Among 9 crystals of space group P-3m1, the search is for one with a shear modulus of 28.11 GPa within 0.50 GPa, using PBE+D3(BJ) calculations in GPAW 26.7.0, one candidate at a time.

From earlier calculations, the formation energies of the candidates are as follows.

<table>
<tr><th>candidate</th><th>formation energy (eV/atom)</th></tr>
<tr><td>Ge2P2Te</td><td>0.10</td></tr>
<tr><td>HfSnSe4</td><td>-0.85</td></tr>
<tr><td>GaInSe2</td><td>-0.50</td></tr>
<tr><td>Ga2TeSe</td><td>-0.42</td></tr>
<tr><td>GaInTeSe</td><td>-0.35</td></tr>
<tr><td>BiTe</td><td>-0.19</td></tr>
<tr><td>Hf2Se3S</td><td>-1.43</td></tr>
<tr><td>ZrTiS4</td><td>-1.53</td></tr>
<tr><td>GeSeS</td><td>-0.26</td></tr>
</table>

The choice draws on earlier results for crystals of space group P-3m1: those with a higher formation energy mostly show a lower shear modulus.

For HfSnSe4, the first candidate, the shear modulus comes out as 22.52 GPa. Since the result is below the target, the next candidate has a lower formation energy. The choice is Hf2Se3S (-1.43 eV/atom), which gives 27.80 GPa. Thus the crystal being looked for is found after two runs.